For Cr2GaCo (Heusler), we search for the pressure that gives a volume per atom of 12.32 Å³, with a tolerance of 0.02 Å³. The calculations use PBE in VASP. The settings we are able to run are 0, 1.5, 3, 4.5 and 6 GPa, and no others.

The first run, at 0 GPa, gives 12.77 Å³. The result so far is too high. Since pressure lowers the volume per atom, the next run uses 1.5 GPa, which gives 12.65 Å³.

A straight line through the last two runs reaches the target at about 5.6 GPa. The nearest setting available is 6 GPa, which gives 12.31 Å³. This is within the tolerance of the target, so the search stops here.